At which share of Te replaced by Se does Bi2Te2S (R-3m) have a density of 7.23 g/cm³, to within 0.01 g/cm³? Calculations with HSE06+D3 in VASP 6.6.1 are used to answer this. For now, the runs are limited to the settings 0, 25, 50, 75 and 100 %.

At 0 %, the first result is 7.44 g/cm³. Starting from an end setting gave a result that is too high. The search therefore proceeds in the one direction left open, to 50 %, where the result is 7.29 g/cm³. Using a straight line through the two latest results gives about 70 %, and the run at 75 %, the nearest setting, gives 7.24 g/cm³. The search is complete after three runs, since the value meets the tolerance.